Looking among lead-doped crystals for one with the wanted substitution energy

We want to find, among 9 lead-doped crystals, one with a substitution energy of 0.66 eV, give or take 0.10 eV. I calculate the substitution energy with r2SCAN+rVV10 in the unnamed code for one candidate after the other.

From earlier calculations, the change in volume per atom of each candidate is already known. Here they are:

| candidate | crystal structure | defect | change in volume (%) |
|---|---|---|---|
| Zn2AlCuTe4 | I-42m | Pb-doped, cell of 40 atoms | 2.1 |
| MnAl12 | Im-3 | Pb-doped, cell of 26 atoms | 3.3 |
| Ba2In2O5 | Ima2 | Pb-doped, cell of 36 atoms | 2.0 |
| SrSc2O4 | Cmcm | Pb-doped, cell of 42 atoms | 2.2 |
| CoSn2 | I4/mcm | Pb-doped, cell of 24 atoms | 0.9 |
| GaCuS2 | I-42d | Pb-doped, cell of 32 atoms | 5.9 |
| BaCuSi2P3 | P2_1/m | Pb-doped, cell of 28 atoms | 3.8 |
| Al7Cu | P2/m | Pb-doped, cell of 32 atoms | 3.1 |
| ZnGeAs2 | I-42d | Pb-doped, cell of 40 atoms | 1.7 |

For lead-doped crystals, earlier results suggest that the change in volume per atom and the substitution energy mostly rise together: a larger change in volume per atom tends to mean a higher substitution energy. I chose the candidates with this in mind. The first candidate was Pb-doped GaCuS2, with a substitution energy of 3.04 eV. Too high, so the search moved to a smaller change in volume per atom. The next candidate, Pb-doped BaCuSi2P3 with 3.8 %, gave 1.68 eV. A linear estimate from the last two results points to a change in volume per atom of about 2.2 %. I took Pb-doped SrSc2O4, the nearest of those left with 2.2 %, and got 7.94 eV. Here the rule of thumb failed: Pb-doped SrSc2O4 moved the result away from the target. Other things besides the change in volume per atom play a part, and the search went on. Since the result is above the target, I moved to a smaller change in volume per atom and took Pb-doped CoSn2 (0.9 %), which gave 0.59 eV. Since that is close enough to 0.66 eV, this crystal is the one the search was meant to find, and the search ends after four runs.